**Matching a target surface energy within a set of films that contain iridium**

The target is a surface energy of 1.37 J/m² ± 0.05 J/m². Among 9 films that contain iridium, candidates are calculated one by one using r2SCAN (VASP). From earlier calculations, the candidates have the following mean nearest-neighbour distances:

```
candidate     crystal structure    film  mean nearest-neighbour distance (Å)
IrRu(10-10)               P-3m1   9.4 Å                               2.6181
YIr(110)              CsCl type  19.1 Å                               2.9174
Zr2Ir(101)               I4/mcm   8.5 Å                               2.6641
IrMo(001)                  Pmma   9.6 Å                               2.6910
PdIrGe2(010)             Pmc2_1   6.2 Å                               2.4486
IrGeP(110)               Pmn2_1  10.1 Å                               2.3289
Ta2NbIr(110)            Heusler   9.0 Å                               2.7069
IrSi(001)                 P2_13   4.7 Å                               2.3933
IrGe(001)                  Pnma   6.3 Å                               2.4528
```

Among films that contain iridium, previous calculations indicate that those with a larger mean nearest-neighbour distance mostly have a higher surface energy, which is used to select the next candidate. For Zr2Ir(101), the first candidate, the calculated surface energy is 1.85 J/m². The next candidate, IrGe(001), has a smaller mean nearest-neighbour distance of 2.4528 Å, chosen because the last result was too high. Its result is 1.59 J/m². Since the result is too high, the next candidate has a smaller mean nearest-neighbour distance. IrGeP(110), with 2.3289 Å, gives 1.38 J/m². This crystal meets the criterion. The search ends after three runs.